A target maximum zone-centre phonon frequency without LO shift sought within crystals that contain tin

The aim is to identify, among 10 crystals that contain tin, one whose maximum zone-centre phonon frequency without LO shift equals 307 cm⁻¹ within 20 cm⁻¹. Each candidate is calculated separately in SevenNet using SevenNet-0.

The volume per atom of each candidate is known from earlier calculations and is listed below.

| candidate | structure | volume per atom (Å³) |
|---|---|---|
| TiSi2SnO8 | P3 | 19.55 |
| CaMg2Sn2S5 | I4/mmm | 22.41 |
| Y2PtSnO6 | R-3 | 14.12 |
| CdSnS3 | R32 | 22.89 |
| Sn3Sb | I-42d | 29.05 |
| Ge5SnN8 | F-43m | 10.90 |
| ZrSi2SnO8 | Immm | 10.36 |
| Cd2GeSnO6 | R3 | 12.71 |
| Sr2ZrSnO6 | Pmm2 | 14.42 |
| Zr10Al3Sn3 | P-62m | 22.19 |

In earlier results for crystals that contain tin, those with a larger volume per atom have, for the most part, a lower maximum zone-centre phonon frequency without LO shift. The selection of candidates takes this into account.

The initial calculation, for TiSi2SnO8, returns 1143 cm⁻¹.

With the value too high, Sn3Sb is chosen next for its larger volume per atom of 29.05 Å³. The calculation returns 110 cm⁻¹.

This lies below the target. With its smaller volume per atom of 22.89 Å³, CdSnS3 is calculated next and gives 316 cm⁻¹.

This crystal therefore meets the target of 307 cm⁻¹ within the tolerance and is the one sought.